At which share of Ta replaced by Te does the maximum gap near the Fermi level of LiTaO3 (R3c) come to 2.463 eV, within 0.060 eV? I answered this with calculations using r2SCAN+D3(BJ) in the unnamed plane-wave code. Only 0, 7.14, 12.5 and 25 % can be used as settings.

A first run at 7.14 % results in 2.598 eV. The value is too high. Since one run alone does not indicate the direction, I tried 25 % next and obtained 2.275 eV.

A straight line through the last two runs reaches the target at about 14.6 %. The nearest available setting is 12.5 %, which gives 2.286 eV. I could not find a setting within the tolerance. The target of 2.463 eV falls between the results for the adjacent settings 7.14 % and 12.5 %. The nearest result is that of 7.14 %, 2.598 eV. Linear interpolation between the two gives an estimate of about 9.5 % for the target.